We want to find, among 17 crystals that contain tin, a crystal with a band gap of 0.88 eV, allowing 0.10 eV either way. The band gap is calculated one candidate after another with PBEsol in the unnamed plane-wave code.

The table below lists, for each candidate, the mean nearest-neighbour distance obtained in earlier calculations.

\begin{tabular}{lrr}
\hline
candidate & structure & mean nearest-neighbour distance (Å) \\
\hline
Cu2ZnSnS4 & I-42m & 2.2992 \\
Ti2SnPbO6 & I4mm & 1.9637 \\
GeSn3 & I-42d & 2.8713 \\
BaSn5 & P6/mmm & 3.1301 \\
Ba2TiSnO6 & Fm-3m & 2.1585 \\
ZrSnO4 & I4\_1/a & 2.0127 \\
AuSn & rock salt & 2.8238 \\
SnO2 & P4\_2/nmc & 2.0326 \\
CeSnO4 & P4/mmm & 2.2540 \\
SnSiO4 & F-43m & 1.6625 \\
TiPd2Sn & Heusler & 2.7621 \\
SiGe2Sn3N8 & Cm & 1.9625 \\
Cu3Ag3Sn2 & P2\_1/m & 2.6577 \\
TiSnO4 & I4\_1md & 1.9645 \\
HfSn3O8 & I-42m & 2.0219 \\
Si3Sn3N8 & Cc & 1.8077 \\
ZrSnO4 & Pmma & 2.0777 \\
\hline
\end{tabular}

Earlier results for crystals that contain tin show that mean nearest-neighbour distance and band gap mostly move in opposite directions, so that a larger mean nearest-neighbour distance tends to go with a smaller value of band gap. We use this to guide the choice among the candidates.

The first candidate is Ti2SnPbO6, and its band gap comes out as 1.11 eV.

Since the result is too high, we choose SnO2, whose mean nearest-neighbour distance of 2.0326 Å is larger. The calculation gives 0.93 eV.

This is the crystal we were looking for, and it took two runs to find it.